### Searching crystals of space group C2/m for one with a wanted volume per atom

The question was which of 9 crystals of space group C2/m comes to a volume per atom of 11.3 Å³, within 0.7 Å³. I calculated the volume per atom one candidate at a time with r2SCAN in the unnamed plane-wave code. I started from the known mean atomic mass of each candidate, listed in the table below.

```
candidate   mean atomic mass (u)
GaInAu2O4                  80.31
BaSr2Ca15                  50.76
Mg4HfTiO8                  32.25
NbMoSi4                    50.20
Cd2As2O7                   44.24
Li3Al2GaO6                 20.04
In2S3                      65.16
NiAu3                     162.40
GeSnTe2                   111.63
```

The choice was guided by earlier results for crystals of space group C2/m, where those with a higher mean atomic mass mostly also have a larger volume per atom.

For BaSr2Ca15, the first one I calculated, the result was 45.6 Å³.

Since the result was above the target, I moved to Li3Al2GaO6, with a lower mean atomic mass of 20.04 u, and got 8.3 Å³.

A straight line through the last two results puts the target at a mean atomic mass of about 22.51 u. Of the crystals left, Mg4HfTiO8 comes nearest, at 32.25 u, and it gave 11.2 Å³.

That matches 11.3 Å³, so this crystal is the one the search was after.